Using PBE+D3(BJ) in CP2K 2026.2, I calculate the band gap of 14 crystals of three elements one at a time until one gives 3.614 eV within 0.200 eV. The crystal structures had been relaxed with PBE before these calculations.

Below, the candidates are listed with their known mean atomic mass.

| candidate | mean atomic mass (u) |
|---|---|
| Si2GeN4 (P2_1/m) | 26 |
| CeZnCu (Imm2) | 90 |
| GaInO3 (P6_3/mmc) | 47 |
| AlGa2N3 (P3m1) | 35 |
| CuAuSn (I4/mmm) | 126 |
| ZnAl2O4 (spinel) | 26 |
| MgSiO3 (C2/m) | 20 |
| GaIn3As4 (Amm2) | 89 |
| Rb3GaP2 (C2/c) | 65 |
| SrCa3Mg8 (P3m1) | 34 |
| Ga2CS (R3m) | 46 |
| Ga2InSb3 (Imm2) | 103 |
| Al4GaP5 (R3m) | 33 |
| Si7PbC8 (P3m1) | 31 |

Among crystals of three elements, those with a higher mean atomic mass have mostly shown a smaller band gap in earlier results. I relied on this when selecting candidates.

The first candidate is Ga2CS, with a band gap of 0.920 eV. Too low, so next comes MgSiO3 with a lower mean atomic mass of 20 u, giving 4.368 eV. To bring the value down, I pick AlGa2N3, with a higher mean atomic mass (35 u), and get 2.192 eV. Since the value is below the target, I choose Si2GeN4, whose mean atomic mass is lower at 26 u. Its result is 3.654 eV. This crystal meets the target of 3.614 eV, which ends the search.